## Search among crystals of three elements for a target band gap

The aim is to find, among 10 crystals of three elements, a crystal whose band gap is 0.453 eV within 0.100 eV. Each candidate is calculated in turn with LDA in CP2K 2026.2.

The table below gives the formation energy of each candidate. All values come from earlier calculations.

| candidate | formation energy (eV/atom) |
|---|---|
| ZrTiO4 (C2/m) | −3.5260 |
| Zn4Te3Se (P-4m2) | −0.4730 |
| CdTiO3 (R-3) | −2.5494 |
| Zn3Cd2Te5 (R3m) | −0.3804 |
| Sb2Te2S (R3m) | −0.1539 |
| ZrTiS4 (P2_1/m) | −1.6033 |
| SiSnSb2 (R3m) | 0.2690 |
| GaSBr (Pmmn) | −0.8928 |
| B2PN (R-3m) | 0.7648 |
| GeSn4C3 (P-4m2) | 0.8082 |

The choice of candidates is guided by earlier results for crystals of three elements. In these, the band gap is mostly smaller when the formation energy is higher.

Candidate 1 is SiSnSb2. Its band gap is 0.000 eV.

Too low a result calls for a lower formation energy. The candidate Zn3Cd2Te5, at −0.3804 eV/atom, gives 0.839 eV.

A linear estimate from the last two results places the target near a formation energy of −0.0816 eV/atom. The closest remaining candidate is Sb2Te2S, at −0.1539 eV/atom, which gives 0.250 eV.

By the search rule and the results so far, the wanted crystal should have a formation energy from −0.3804 eV/atom to −0.1539 eV/atom. Among the untried candidates, none has a formation energy in this range. The search therefore ends here. The closest result is 0.250 eV, obtained for Sb2Te2S.